At what pressure does the band gap of ZrTeH2O6 (R-3) come to 2.798 eV, within 0.020 eV? I answered this with PBE calculations in CP2K 2026.2. Prior to the calculations reported here, each structure was relaxed with r2SCAN. Only a fixed set of settings was available for the calculations, namely 0, 4, 8 and 16 GPa, so the answer has to be one of these.

A first run was made at 16 GPa, and the result is 3.103 eV.

The first run used the setting at one end of the available range, and the value it gave was too high. This meant that only the settings on one side of it were left to try, so the next run used 8 GPa, which gave 2.934 eV.

A straight line through the last two runs reaches the target at about 1.6 GPa. The nearest available setting is 0 GPa, which gives 2.742 eV.

A linear estimate from the last two runs puts the target at roughly 2.3 GPa, so the next run was at 4 GPa, the closest setting available. It gives 2.841 eV.

The search found no setting within the tolerance. The results for 0 GPa and 4 GPa, which are neighbours, lie on either side of the target of 2.798 eV. Of these, 4 GPa is closer, with 2.841 eV. By linear interpolation, the target would be reached at about 2.3 GPa.